Among 13 films with (11-20) faces that contain tin, a crystal with an electron affinity of 3.345 eV, within 0.050 eV, is sought. Candidates are calculated one after the other with PBEsol in GPAW.

Below, the candidates are listed together with their band gap, known from earlier calculations.

```json
[
  {"candidate": "GeSnSeS(11-20)", "crystal structure": "R3m", "film": "4.0 Å", "band gap (eV)": 1.07},
  {"candidate": "SiSn3(11-20)", "crystal structure": "P3m1", "film": "8.8 Å, H-capped", "band gap (eV)": 1.13},
  {"candidate": "SnPbSeS(11-20)", "crystal structure": "R3m", "film": "10.5 Å", "band gap (eV)": 0.41},
  {"candidate": "SiGeSn(11-20)", "crystal structure": "P3m1", "film": "4.2 Å, H-capped", "band gap (eV)": 1.85},
  {"candidate": "CsRbSnF6(11-20)", "crystal structure": "P3m1", "film": "12.4 Å", "band gap (eV)": 5.08},
  {"candidate": "GeSnTeSe(11-20)", "crystal structure": "R3m", "film": "4.2 Å", "band gap (eV)": 0.77},
  {"candidate": "Si3Sn(11-20)", "crystal structure": "R3m", "film": "6.1 Å, H-capped", "band gap (eV)": 1.37},
  {"candidate": "SiSnC2(11-20)", "crystal structure": "R3m", "film": "10.0 Å", "band gap (eV)": 0.40},
  {"candidate": "Ge3Sn(11-20)", "crystal structure": "P3m1", "film": "6.2 Å, H-capped", "band gap (eV)": 1.73},
  {"candidate": "MgSnSb2(11-20)", "crystal structure": "R3m", "film": "4.6 Å", "band gap (eV)": 0.84},
  {"candidate": "SiGeSn2(11-20)", "crystal structure": "R3m", "film": "4.2 Å, H-capped", "band gap (eV)": 1.65},
  {"candidate": "GeSnTe2(11-20)", "crystal structure": "C2/m", "film": "4.3 Å", "band gap (eV)": 0.46},
  {"candidate": "Ge2Sn(11-20)", "crystal structure": "P-3m1", "film": "6.3 Å, H-capped", "band gap (eV)": 0.99}
]
```

For films with (11-20) faces that contain tin, it is known from earlier results that a larger band gap mostly goes with a smaller electron affinity. Candidates are chosen with this in mind. A first calculation was made for Ge3Sn(11-20), giving 3.219 eV. The value is too low. The search moves to a smaller band gap. For Si3Sn(11-20), with 1.37 eV, the result is 3.414 eV. A linear estimate from the last two results places the target near a band gap of 1.50 eV. The closest remaining candidate is SiGeSn2(11-20), at 1.65 eV, for which 3.338 eV was obtained. With this result, the crystal sought is identified, and the search is stopped.